### The density of states near the Fermi level of Pd (fcc) as a function of pressure

Using PBEsol in the unnamed plane-wave code, I searched for the pressure that brings the density of states near the Fermi level of Pd (fcc) to 2.03 states/eV per atom, within 0.01 states/eV per atom. The settings are limited to 0, 5, 10, 15 and 20 GPa, so any run has to use one of them.

My first run was at 0 GPa. It gave 2.14 states/eV per atom.

Starting from the extreme setting gave a result above the target, so there was only one direction left to go. I moved to 10 GPa, and the result was 2.03 states/eV per atom. Since this lies within the tolerance, no further runs were needed. The search took two runs in total.